# The effective electron mass of crystals of space group P-3m1 and the choice of a candidate

Among 10 crystals of space group P-3m1, a crystal is sought whose effective electron mass is 0.23 mₑ, within 0.01 mₑ. Each candidate is calculated in turn with PBEsol, using GPAW 26.7.0. The crystal structures had been relaxed beforehand with a different method, PBE. For each candidate, previous calculations provide the minimum direct gap, as shown below.

| candidate | minimum direct gap (eV) |
|---|---|
| LaAl2BiO6 | 2.40 |
| Rb4AuIrC4 | 0.55 |
| CsInI2 | 2.46 |
| Rb4AuRhC4 | 0.63 |
| AlInCu2S4 | 1.46 |
| SnSiO4 | 1.63 |
| AlGa2InO6 | 1.95 |
| LaLuAl2O6 | 3.50 |
| TiSiO4 | 3.25 |
| ScGa2InO6 | 2.03 |

For crystals of space group P-3m1, previous results indicate that the effective electron mass is mostly larger where the minimum direct gap is larger. Candidates are chosen accordingly.

1. For the first candidate, ScGa2InO6, the effective electron mass is found to be 0.28 mₑ.
2. The value lies above the target. The next candidate has a smaller minimum direct gap: AlGa2InO6, at 1.95 eV, which gives 0.23 mₑ.

The crystal therefore meets the requirement, and the search stops after two runs.